**Search for a wanted mean nearest-neighbour distance among crystals that contain silicon**

Among 15 crystals that contain silicon, the task is to find one with a mean nearest-neighbour distance of 2.1472 Å, within 0.0300 Å. The mean nearest-neighbour distance is calculated with PET-OMat-S in UPET 0.3.1, one candidate at a time. Below is a table of the candidates and their known mean atomic mass.

| candidate | mean atomic mass (u) |
|---|---|
| Pt2Si (antifluorite) | 139 |
| HfSi2O6 (C222) | 37 |
| SiGe3SnPb2C (Amm2) | 99 |
| Co3MoSi3Ge (R3) | 54 |
| NbWMo2Si2C2 (P3m1) | 69 |
| Pd2RuMo3Si3 (P3m1) | 76 |
| HfSiGeSn3N8 (Pm) | 53 |
| Nb8Ni2SiSn (P422) | 84 |
| Si3Ge3N8 (C2) | 30 |
| TiSi3O8 (P2/m) | 22 |
| Ta5V2SiC6 (R3m) | 79 |
| Au7SiGe (P3m1) | 164 |
| TiPtSiGe (Pmn2_1) | 86 |
| Pd4PtRuSi6 (I-42m) | 74 |
| Zr2HfMoSi4 (Pm) | 71 |

Earlier results for crystals that contain silicon show that those with a higher mean atomic mass mostly have a larger mean nearest-neighbour distance. This guides the choice of candidates. First, Nb8Ni2SiSn is calculated, giving 2.5940 Å. This is too high, so the next candidate has a lower mean atomic mass: Si3Ge3N8, whose mean atomic mass is 30 u. It gives 1.7729 Å. A linear estimate puts the target at a mean atomic mass of about 55 u. Of the remaining crystals, Co3MoSi3Ge comes closest with 54 u, and its calculation gives 2.3424 Å. From the last two results, a straight line reaches the target at a mean atomic mass of roughly 46 u. The remaining candidate closest to this is HfSiGeSn3N8, at 53 u, and it gives 1.9117 Å. Summary of the search: no match was found. The mean atomic mass of the wanted crystal is expected to lie between 53 u and 54 u, based on the values obtained so far and the selection rule. The untried candidates all fall outside this range. The closest computed value is 2.3424 Å, for Co3MoSi3Ge.